**Finding the biaxial strain in the (001) plane that gives TaNb2VO10 (Pm) a chosen density**

For TaNb2VO10 (Pm), the question is at which biaxial strain in the (001) plane the density reaches 3.99 g/cm³, within 0.01 g/cm³. Calculations with PBE in CP2K answer it one run at a time. It helps to keep in mind that the calculations cover just -1.5, -0.75, 0, +0.75 and +1.5 %, and nothing beyond these settings.

Starting at -0.75 %, the calculation returns 4.14 g/cm³. With the current result too high, physics offers a clear hint: stretching a crystal usually lowers its density. Following that hint, the search moves to +0.75 %, which gives 4.03 g/cm³.

A linear estimate from the last two runs puts the target near +1.30 %. The nearest setting we can use is +1.5 %, and it yields 3.99 g/cm³. That result lies within the tolerance, and the search ends here, after three runs.